The task: find, among 8 films with (0001) faces, a crystal whose net spin moment per atom equals 1.767 μB to within 0.070 μB. PBEsol calculations in VASP handle one candidate at a time. Before these calculations, PBE relaxes the crystal structures. Earlier calculations supply the density of states near the Fermi level for all candidates. We list them in the table below.

| candidate | crystal structure | film | DOS within 0.2 eV of the Fermi level (states/eV per atom) |
|---|---|---|---|
| Mn3Sn(0001) | P6_3/mmc | 8.6 Å | 1.117 |
| Fe3Co2(0001) | R-3m | 12.3 Å | 0.841 |
| Co3Mo(0001) | P6_3/mmc | 8.2 Å | 1.150 |
| Fe3CoPd(0001) | – | 8 Å, Pd at the surface | 1.005 |
| Fe3CoPt(0001) | – | 8 Å, Pt at the surface | 0.887 |
| Fe3Ni2(0001) | R-3m | 4.1 Å | 1.210 |
| TiNb3Mn2(0001) | – | 11 Å, Ti at the surface | 1.216 |
| Fe3CoNi(0001) | – | 8 Å, Ni at the surface | 0.887 |

We let earlier results guide the choice: for films with (0001) faces, the net spin moment per atom is mostly smaller where the density of states near the Fermi level is higher. First we compute TiNb3Mn2(0001) and find a net spin moment per atom of 0.000 μB. Since the value is too low, we choose Fe3CoPt(0001), with a lower density of states near the Fermi level of 0.887 states/eV per atom, and obtain 2.096 μB. Too high, so we turn to a higher density of states near the Fermi level and pick Fe3CoPd(0001) (1.005 states/eV per atom). The result is 2.060 μB. That is too high, so we take a crystal with a higher density of states near the Fermi level: Mn3Sn(0001), with 1.117 states/eV per atom. It gives 1.754 μB. The result satisfies the target 1.767 μB, so the search ends here. It takes four runs.